## Picking out a crystal of wanted band gap from crystals that contain sodium

Among 10 crystals that contain sodium, we look for a band gap of 4.5 eV within 0.2 eV. Candidates are run one after another with PBEsol in Quantum ESPRESSO.

Known values of the volume per atom, taken from earlier calculations, are given for all candidates in the table.

```
candidate   structure  volume per atom (Å³)
Na4IrRuO6          C2                11.199
Na4SiGeO6          Cm                13.484
Na3LiH4         Pm-3m                12.524
NaLiCO3          C2/m                10.729
Na2PtO2          Immm                13.610
Na2HgSn         F-43m                23.317
Na2BH4ClO4     P4/nmm                10.431
Na2ScInF6       Fm-3m                17.942
Na2O            Pn-3m                20.970
NaMnSb         P4/nmm                22.986
```

Among crystals that contain sodium, a larger volume per atom has mostly gone with a smaller band gap in earlier results, and the search uses this as a guide. We start with NaMnSb, which gives 0.3 eV. Since the result falls short, the next pick has a smaller volume per atom: NaLiCO3 at 10.729 Å³, yielding 4.4 eV. This crystal is the one sought, so the search ends after two runs.